## The biaxial strain in the (001) plane at which BeSO4 (I-4) reaches the wanted volume per atom

We looked for the biaxial strain in the (001) plane that brings the volume per atom of BeSO4 (I-4) to 12.251 Å³, with a tolerance of 0.040 Å³, using SevenNet-l3i5 in SevenNet. The runs were limited to -2, -1, 0, +1 and +2 %, so no other settings were available to us.

At 0 %, the result is 12.440 Å³. Since stretching a crystal usually gives it more volume and our value was too high, it made sense to try −2 % next. That run gave 12.076 Å³. Drawing a straight line through the last two results puts the target near −1.0 %, so we ran the closest available setting, −1 %, and got 12.257 Å³. That lies within the tolerance of the target, so no more runs are needed.

Below is a table of all the runs mentioned above, kept in the order in which they were run.

| strain (%) | volume per atom (Å³) |
|---|---|
| 0 | 12.440 |
| −2 | 12.076 |
| −1 | 12.257 |